Tuning the volume per atom of K2Se (antifluorite) by pressure

Which pressure gives K2Se (antifluorite) a volume per atom of 31.38 Å³ within 0.30 Å³? Calculations with PBEsol in CP2K answer this. Only 0, 1, 2 and 4 GPa can be used as settings for the runs.

The first run, at 0 GPa, gives 37.14 Å³. Because pressure lowers the volume per atom, a value that is too high points to 2 GPa as the next setting. That run gives 33.77 Å³. A straight line through the two latest results crosses the target at roughly 3.4 GPa. With 4 GPa as the nearest available setting, the run gives 31.54 Å³. The tolerance is met, and the search concludes.